The task is to find, among 13 crystals of space group C2, a crystal whose maximum zone-centre phonon frequency without LO shift is 1275.43 cm⁻¹, to within 30.00 cm⁻¹. Each candidate is calculated in turn with PET-OMat-S in UPET.

Earlier calculations already give the volume per atom of each candidate, as listed in the table below.

| candidate | volume per atom (Å³) |
|---|---|
| In3Au7 | 19.43 |
| TaWSi2Ge2 | 15.10 |
| V2FeAuO7 | 13.55 |
| Si11Sn | 21.45 |
| Cu3Pt7 | 14.67 |
| CuAuSn4Pb4 | 27.56 |
| Ga2In4SbAs5 | 28.71 |
| Zr4Si7Ge | 16.95 |
| MnCrP8 | 14.58 |
| LuSbAs | 24.08 |
| Sc3B5N8 | 10.23 |
| Ti2TaAl2W3 | 16.19 |
| NaVP2S7 | 26.43 |

Since earlier results for crystals of space group C2 show that a larger volume per atom mostly goes with a lower maximum zone-centre phonon frequency without LO shift, we can use the volume per atom to guide the choice.

First we calculate Ti2TaAl2W3 and obtain 322.37 cm⁻¹.

That is too low, so the next candidate should have a smaller volume per atom: Sc3B5N8, at 10.23 Å³. It gives 1255.29 cm⁻¹.

That is close enough to 1275.43 cm⁻¹, and the search ends with this crystal.